# Searching crystals that contain sulfur for a given mean nearest-neighbour distance

The question is which of these 12 crystals that contain sulfur has a mean nearest-neighbour distance of 2.83 Å, within 0.03 Å. The mean nearest-neighbour distance is calculated with rev-vdW-DF2 in Quantum ESPRESSO, one candidate at a time. For each candidate the mean atomic mass is already available, as listed here.

| candidate | structure | mean atomic mass (u) |
|---|---|---|
| Hf5Se7S3 | P3m1 | 102.8 |
| Mo2SeS3 | P3m1 | 61.2 |
| AlSiPS | P3m1 | 29.5 |
| TaMoS4 | P-6m2 | 67.5 |
| SnS | R3m | 75.4 |
| Co2SeSO | P-6m2 | 49.0 |
| Ge8Te3SeS4 | Cm | 73.2 |
| FeS | P4/nmm | 44.0 |
| NbW2Mo3Se6S6 | P-62m | 78.6 |
| PtSn2S6 | C2/m | 69.4 |
| BiSI | Pnma | 122.6 |
| ReSeS | P6_3mc | 99.1 |

For crystals that contain sulfur, earlier results link a higher mean atomic mass to a larger mean nearest-neighbour distance in most cases. This is used to pick the next candidate.

Starting with PtSn2S6, the calculated mean nearest-neighbour distance is 2.48 Å.

The result is below the target, so I moved to a crystal with a higher mean atomic mass, namely Hf5Se7S3 at 102.8 u. It gives 2.62 Å.

Since the value falls short, a candidate with a higher mean atomic mass comes next. That is BiSI (122.6 u), which gives 2.83 Å.

The value is acceptably close to 2.83 Å, which makes this crystal the answer.